Which strain along [001] under uniaxial stress yields the wanted volume per atom for HfTi2Nb3N6 (C2/m)

The volume per atom of HfTi2Nb3N6 (C2/m) should come to 10.36 Å³, within 0.01 Å³. The strain along [001] under uniaxial stress that achieves this is sought with PBEsol in the unnamed code. The available settings are -2, -1, 0, +1 and +2 %, and nothing in between can be run.

A first calculation at +1 % returns 10.33 Å³. The value so far is too low. Since stretching a crystal usually gives it more volume, the next setting is +2 %. It gives 10.37 Å³. That is within the tolerance of the target, so the search ends.